The substitution energy is to be 0.67 eV, within 0.07 eV, for one of 9 copper-doped crystals. Candidates are calculated singly with PET-OMat-S, using UPET.

The candidates and their distances to the site's neighbours, as found in earlier calculations, are given in the table.

```
candidate,crystal structure,defect,mean distance to neighbours (Å)
CdSO4,Pmn2_1,"Cu-doped, cell of 24 atoms",2.2390
Cd2HgF6,P-3m1,"Cu-doped, cell of 36 atoms",2.3520
Fe2Co3Ni3,P-4m2,"Cu-doped, cell of 32 atoms",2.5040
CoNi3Si8,Cmmm,"Cu-doped, cell of 24 atoms",2.4048
Zn6TeS5,P3m1,"Cu-doped, cell of 36 atoms",2.3401
Ge3SnTe3Se,Pm,"Cu-doped, cell of 32 atoms",2.9969
LaZnNi,P-62m,"Cu-doped, cell of 27 atoms",2.6276
NiMoP,P-62m,"Cu-doped, cell of 27 atoms",2.5977
YIr2,cubic Laves,"Cu-doped, cell of 24 atoms",2.6570
```

For copper-doped crystals, earlier results show the substitution energy is mostly lower where the distance to the site's neighbours is larger. That points the way.

Starting with Cu-doped CdSO4, the calculated substitution energy is 2.35 eV.

Since the value exceeds the target, we choose a larger distance to the site's neighbours: Cu-doped YIr2 (2.6570 Å), which gives 0.69 eV.

That is close enough to the target, so this crystal is the answer.